The goal is a density of 7.469 g/cm³ for Gd2SO2 (P-3m1), with a tolerance of 0.010 g/cm³. We vary the biaxial strain in the (11-20) plane and calculate each case with PBEsol in VASP. Not every setting can be computed. The runs are limited to 0, +0.75, +1.5 and +2.25 %.

Our first run is at 0 %. It yields 7.541 g/cm³.

Here the result is too high. Since stretching a crystal usually lowers its density, we can tell where to look rather than guess. The next run uses +1.5 %, and it yields 7.410 g/cm³.

The last two runs define a straight line. It meets the target at about +0.82 %, so we take the nearest setting, +0.75 %. The result is 7.476 g/cm³.

We are now within the tolerance, and the search is complete.